Using HSE06 in VASP 6.6.1, we work through 11 crystals that contain chlorine, one at a time, in search of a band gap of 1.9 eV within 0.2 eV. A relaxation with PBE provides the crystal structures used here.

For all candidates, the mean atomic mass is known in advance, as the following table shows.

| candidate | structure | mean atomic mass (u) |
|---|---|---|
| K4NaCl5 | C2/m | 36 |
| CsPbCl3 | I4/mcm | 89 |
| K6BrCl5 | P2/m | 41 |
| K2SnCl6 | P2_1/c | 46 |
| Cs2AgAsCl6 | Fm-3m | 66 |
| K2PtCl6 | Fm-3m | 54 |
| NaLi2Cu3Cl6 | P31m | 37 |
| K2OsBrCl5 | I4mm | 58 |
| Li4Br3Cl | Pm-3m | 38 |
| CsNaCl2 | Cmcm | 57 |
| Ag2BrCl | P4/mmm | 83 |

The choice follows a trend from earlier results for crystals that contain chlorine: where the mean atomic mass is higher, the band gap is mostly smaller. We begin with K6BrCl5, which gives 5.9 eV. Since the result is too high, the next candidate has a higher mean atomic mass. We choose Ag2BrCl (83 u) and obtain 2.0 eV. This crystal is the one the search looks for, so it ends here.